Using VASP 6.6.1 with LAK, we change the share of Zr replaced by Hf for ZrSe2 (Pca2_1) until its band gap lies within 0.004 eV of 1.089 eV. The calculations use structures relaxed previously with r2SCAN. No setting other than 0, 25, 50, 75 and 100 % can be run.

We start at 75 % and obtain 1.185 eV.

The result is above the target, and the direction to move is not yet known. A run at 50 % gives 1.159 eV.

The value moved toward the target without reaching it. Going further, to 0 %, gives 1.079 eV.

The results at 0 % and 50 % lie on either side of the target. The intermediate setting 25 % gives 1.090 eV.

That meets the target 1.089 eV within the tolerance. Search complete after four runs.

By interpolation, the setting for exactly 1.089 eV is about 22.7 %.